We want the biaxial strain in the (001) plane at which the volume per atom of Ga2SbAs (P-4m2) reaches 26.27 Å³, within 0.04 Å³. PBEsol calculations in GPAW 26.7.0 answer this. We can run the calculation only at 0, +1, +2 and +3 %.

The first run, at 0 %, gives 25.75 Å³. Our current result is too low. Because stretching a crystal usually gives it more volume, we choose +1 % next. That run gives 26.00 Å³. Fit a straight line to the last two points. It predicts the target at about +2.1 %. At +2 %, the nearest setting, we obtain 26.26 Å³. This lies within the tolerance of the target, so the search ends.